The goal is an electron affinity of 4.147 eV, within 0.020 eV, for WMoS4 (single layer). The setting to adjust is the biaxial strain in its plane, and each run uses HSE06 in Quantum ESPRESSO. Structures were not relaxed with the method used here but earlier, with LDA. You may choose from 0, +0.75, +1.5 and +2.25 %, and no other settings are possible.

A first calculation at +2.25 % yields 4.299 eV.

Since the starting setting was an extreme one and its result came out too high, the search can only move in one direction. Trying +1.5 % gives 4.161 eV. That is close enough to 4.147 eV to lie within the tolerance, so the search stops after two runs.